# Density of AgAuSn8 (C222) as a function of biaxial strain in the (001) plane

For AgAuSn8 (C222), we look for the biaxial strain in the (001) plane at which the density equals 8.266 g/cm³ within a tolerance of 0.010 g/cm³. The answer is found by running PBEsol calculations in VASP 6.6.1 at several settings. Because runs are possible only at -1.5, -0.75, 0, +0.75 and +1.5 %, any setting outside this list lies beyond what the data set can address.

At 0 %, the starting point, the calculation yields 8.356 g/cm³. The result up to here was too high. Given that stretching a crystal usually lowers its density, the appropriate next setting was +1.5 %, and it gave 8.266 g/cm³. This meets the target of 8.266 g/cm³ within the tolerance, and the search stopped after two runs in total.